Goal: find among 11 crystals of space group P-3m1 one with a density of 2.98 g/cm³ within 0.30 g/cm³. Candidates are calculated one after another using r2SCAN in the unnamed code. Each candidate's mean atomic mass is known in advance:

\begin{tabular}{lr}
\hline
candidate & mean atomic mass (u) \\
\hline
Li13Ge5 & 25.19 \\
Ti3Nb3Al2C4 & 43.69 \\
MgSc2HfO6 & 38.87 \\
Al6NiAg3 & 54.42 \\
Hf2CO & 96.25 \\
InAg3 & 109.61 \\
CoNiAsP & 55.88 \\
Ni6Cu2PdSn3 & 78.48 \\
TiAl5 & 30.46 \\
Al3Ni2Ru & 49.90 \\
Ba3ZrTi2O9 & 49.53 \\
\hline
\end{tabular}

For crystals of space group P-3m1, earlier results link mean atomic mass and density. A higher mean atomic mass mostly means a higher density. The next candidate is chosen on that basis.

Candidate 1 is InAg3. The calculated density is 9.64 g/cm³. The result is above the target. Al3Ni2Ru has a lower mean atomic mass (49.90 u) and is tried next. It gives 6.74 g/cm³. That is too high. Next comes a crystal with a lower mean atomic mass: TiAl5, at 30.46 u. It gives 3.13 g/cm³. This crystal fits. The search is complete after three runs.